Which of these 9 crystals that contain oxygen has an effective electron mass of 0.6 mₑ, within 0.1 mₑ? We calculate the effective electron mass with PBE in CP2K 2026.2, one candidate at a time. The crystal structures were relaxed beforehand with a different method, r2SCAN. Before starting, it helps to look at what is already known. The band gap of each candidate has been calculated before and is given below.

| candidate | structure | band gap (eV) |
|---|---|---|
| LuHf2TaO8 | I-4 | 3.864 |
| Zn4SiGeO8 | I-4 | 2.390 |
| ScTaPb2O6 | Pmm2 | 2.492 |
| KSbO3 | R-3 | 2.948 |
| ZrO2 | fluorite | 3.427 |
| Lu2TaNbO8 | P2 | 3.532 |
| LaMgScO4 | I4mm | 2.700 |
| Mg2HfTiO6 | Fm-3m | 1.184 |
| YNbCd2O6 | Cc | 2.683 |

For crystals that contain oxygen, earlier results give a useful rule: the band gap and the effective electron mass mostly rise together, so a larger band gap points to a larger effective electron mass. We let this guide the search.

We begin with Mg2HfTiO6, which gives 0.3 mₑ.

To bring the result up, we pick a crystal with a larger band gap, namely Zn4SiGeO8 at 2.390 eV. The calculation gives 0.3 mₑ.

We fell short, so next comes ScTaPb2O6, whose band gap of 2.492 eV is larger. Its result is 0.3 mₑ.

Since we are below the target, we move to a larger band gap. The candidate is YNbCd2O6 (2.683 eV), and it gives 0.7 mₑ.

That is within the tolerance, so this crystal is the one we wanted.